At which thickness of a film with (11-20) faces does the ionisation energy of Ga3AlAs4 (P3m1) reach 5.248 eV, within 0.020 eV? We answer this with PBEsol calculations in SIESTA. Before these calculations, all structures were relaxed with a different method, r2SCAN. We can run the calculation at 4, 6, 8 and 10 Å, but not at any other setting.

The search begins at 4 Å, which gives 5.525 eV. Run one was made at the edge of the available settings. Its value was too high, which leaves settings on one side only. Setting 8 Å comes next and gives 5.261 eV. With this, the target is met and the search is complete.